### Searching films with (11-20) faces that contain selenium for a wanted ionisation energy

Among 13 films with (11-20) faces that contain selenium, which one has an ionisation energy close to 6.0 eV? We accept anything within 0.1 eV. Each run is an r2SCAN calculation in VASP 6.6.1.

We start from what earlier calculations give us. That is the mean nearest-neighbour distance of every candidate, listed below.

\begin{tabular}{lrrr}
\hline
candidate & crystal structure & film & mean nearest-neighbour distance (Å) \\
\hline
MgZn2Se3(11-20) & P3m1 & 4.1 Å & 2.388 \\
Zn2TeSe(11-20) & R3m & 8.3 Å & 2.458 \\
Zn2CdSe3(11-20) & P3m1 & 4.1 Å & 2.411 \\
SnPbTeSe(11-20) & R3m & 8.8 Å & 2.853 \\
Cd2SeS(11-20) & P3m1 & 4.2 Å & 2.500 \\
Ca3SeS2(11-20) & P-6m2 & 8.0 Å & 2.730 \\
MgPbSeS(11-20) & P-6m2 & 3.9 Å & 2.619 \\
GeSn2Te2Se(11-20) & P3m1 & 8.5 Å & 2.772 \\
CdHgSeS(11-20) & R3m & 6.5 Å & 2.534 \\
ZnAlAsSe(11-20) & R3m & 4.0 Å & 2.378 \\
HgSe(11-20) & wurtzite & 8.9 Å & 2.584 \\
Zn5Te4Se(11-20) & R3m & 4.2 Å & 2.511 \\
ZnHgSe2(11-20) & R3m & 6.2 Å & 2.465 \\
\hline
\end{tabular}

Here is a rule of thumb for films with (11-20) faces that contain selenium. When the mean nearest-neighbour distance is larger, the ionisation energy is mostly lower. Earlier results support this, and we use it to choose.

The search begins with SnPbTeSe(11-20). Its ionisation energy is 4.7 eV. Too low. We move to Zn2TeSe(11-20), whose mean nearest-neighbour distance is smaller at 2.458 Å. That gives 5.7 eV. That is too low. So we want a crystal whose mean nearest-neighbour distance is smaller. We take MgZn2Se3(11-20), with a mean nearest-neighbour distance of 2.388 Å. It gives 6.2 eV. Draw a straight line through the last two results. It puts the target at a mean nearest-neighbour distance of about 2.416 Å. Of the crystals left, Zn2CdSe3(11-20) comes nearest, at 2.411 Å. It gives 6.1 eV. This is close enough to 6.0 eV. So this crystal is the one we wanted.